To establish the pressure that gives Al6AsP5 (P-4m2) a lattice parameter a of 3.8777 Å (tolerance 0.0030 Å), a series of PBE calculations was performed with GPAW. Runs are available at 0, 1, 2, 3 and 4 GPa and at no other settings.

An initial calculation at 0 GPa returned 3.9240 Å. The next setting, 2 GPa, was selected on physical grounds: the value so far was too high, and pressure usually shortens the lattice parameters. This run gave 3.8931 Å. The last two results, joined by a straight line, point to about 3.0 GPa. A calculation at the nearest available setting, 3 GPa, gave 3.8789 Å. With this value inside the tolerance, the search was concluded.